The aim of this part was to find the biaxial strain in its plane at which the mean nearest-neighbour distance of GeBi2Te4 (single layer) reached 3.09 Å, within 0.01 Å. To answer this, calculations were run with revPBE in GPAW. The only settings at which runs could be carried out were 0, +1.5, +3 and +6 %.

At 0 %, the first calculation gave 3.05 Å.

At this point the value was too low. From physics, stretching a crystal usually moves its atoms apart. Following this, +1.5 % was run next and gave 3.07 Å.

A linear estimate based on the last two runs gave about +3.0 %. The run at the nearest available setting, +3 %, gave 3.09 Å.

As this was close enough to 3.09 Å, the search was finished.